## Setting the strain normal to the plane of Zr2Hf2C3N (R-3m) by varying the biaxial strain in the (0001) plane

For Zr2Hf2C3N (R-3m), the strain normal to the plane depends on the biaxial strain in the (0001) plane. The aim is a strain normal to the plane of 0.409 %, within 0.060 %. We calculate it with PBEsol in VASP. The choice of setting is limited. A run can be made at -1, -0.5, +0.5 and +1 % only.

The search starts at −0.5 %, which gives 0.275 %.

So far the result is too low. It is known that a crystal that is stretched in a plane usually gets thinner across it. The search therefore moves to −1 %. The value there is 0.551 %. The target of 0.409 % falls between the results of −1 % and −0.5 %, which are adjacent settings. Both miss the tolerance. We therefore report −0.5 % as the closest, with 0.275 %. A linear estimate gives about −0.74 % for the target.